The question addressed is which share of Ga replaced by Al gives GaP (zinc blende) a volume per atom of 21.083 Å³ to within 0.010 Å³. The answer comes from a series of optB88-vdW calculations in CP2K. Runs are possible only at the following settings: 0, 25, 50, 75 and 100 %.

Starting at 75 %, the workflow obtains 20.869 Å³. Because the result is too low and one run cannot tell which way to go, 25 % is tried as a second setting, giving 20.997 Å³.

The last step moved the value in the right direction but not far enough, so the next run goes further, to 0 %, and gives 21.080 Å³. Since the result falls inside the tolerance, the search is complete after three runs.